Calculations with r2SCAN in the unnamed plane-wave code were run on one candidate at a time to find which of 12 crystals that contain phosphorus had an estimated Vickers hardness of 7.16 GPa, within 0.09 GPa.

For each candidate, bulk modulus was available from earlier calculations and is shown here.

```
candidate          bulk modulus (GPa)
Al6SbAs4P (Cm)                  73.75
Ga2AsP (P-4m2)                  79.91
Al2In2As3P (Pm)                 69.07
Ga6P5N (P31m)                   98.34
GaInP2 (P-4m2)                  76.67
Al3As2P (P3m1)                  80.50
Al2Ga2As3P (Fmm2)               77.72
Al4SbAsP2 (Pm)                  75.05
InP (wurtzite)                  68.13
Ga6Sb3AsP2 (Pmm2)               65.38
Al4SbAs2P (P3m1)                71.88
Ga6SbAs2P3 (C2)                 75.15
```

In earlier results for crystals that contain phosphorus, a higher estimated Vickers hardness was mostly found where the bulk modulus was higher. This trend guided the search.

Al2In2As3P was calculated first and gave 5.68 GPa. The result was below the target, so the next candidate had a higher bulk modulus. This was Al3As2P (80.50 GPa), which gave 7.11 GPa. With a result within the tolerance around the target of 7.16 GPa, this crystal was taken as the match after two runs.